# Determination of the share of Al replaced by Ga yielding a specified elastic constant C11 for Al3InO6 (R3)

For Al3InO6 (R3), the share of Al replaced by Ga that brings the elastic constant C11 to 318 GPa within 3 GPa was sought through calculations with PBE in the unnamed code. Only the values 0, 33.3, 66.7 and 100 % can be sampled in the calculations.

The calculation at 66.7 %, the first of the series, gave 335 GPa.

The result exceeds the target. Since one run cannot indicate the direction, a further run was made at 0 %, which yielded 385 GPa.

By a linear estimate, the target is reached at about 89 %. The run at the nearest setting, 100 %, yielded 319 GPa.

The target of 318 GPa was thus met within the tolerance, and no further runs were made.